# Screening point defects in crystals that contain germanium for a target substitution energy

Calculations with LDA in the unnamed code are run on 8 point defects in crystals that contain germanium in turn. The aim is a substitution energy of 0.4 eV. The tolerance is 0.1 eV.

The table below gives the known change in volume per atom of each candidate. The values are taken from earlier calculations.

```
candidate    crystal structure                      defect  change in volume (%)
Si7Ge3                      Cm   P-doped, cell of 30 atoms                  -0.8
Si3Ge4Sn                  P3m1  As-doped, cell of 32 atoms                   0.2
Ni2Ge                 P6_3/mmc  Pd-doped, cell of 36 atoms                   1.5
ZrSiGe2O8                 C2/m  Bi-doped, cell of 48 atoms                   1.2
Si3Ge3Sn2C2                R3m  Ga-doped, cell of 30 atoms                  -2.0
WSiGe                     Cmmm  Ga-doped, cell of 36 atoms                   0.4
SiGe9                      R3m  In-doped, cell of 40 atoms                   1.1
ZnCu2GeSe4                 I-4  Pt-doped, cell of 32 atoms                   0.9
```

Earlier results for point defects in crystals that contain germanium show that those with a larger change in volume per atom mostly have a higher substitution energy. This guides the choice of candidates.

The search starts with As-doped Si3Ge4Sn. The result is 0.0 eV.

This result is too low. The next candidate therefore has a larger change in volume per atom. It is Ga-doped WSiGe, with a change in volume per atom of 0.4 %. Its result is 0.3 eV.

This is the crystal the search was looking for. It was found after two runs.